# Finding the biaxial strain in the (001) plane at which Ba3Ti2TaO9 (P4/mmm) reaches a wanted density

For Ba3Ti2TaO9 (P4/mmm), we ask which biaxial strain in the (001) plane gives a density of 6.908 g/cm³, with a tolerance of 0.020 g/cm³, and answer it with r2SCAN runs in VASP. Runs can be performed at -2, -1, 0, +1 and +2 %, but not at any intermediate setting.

A first run at 0 % gives 6.988 g/cm³. So far the value is too high. We know that stretching a crystal usually lowers its density, so the search continues with +1 % and obtains 6.898 g/cm³. This is within the tolerance, so the search ends here after two runs. Interpolated between the runs, 6.908 g/cm³ is reached at roughly +0.89 %.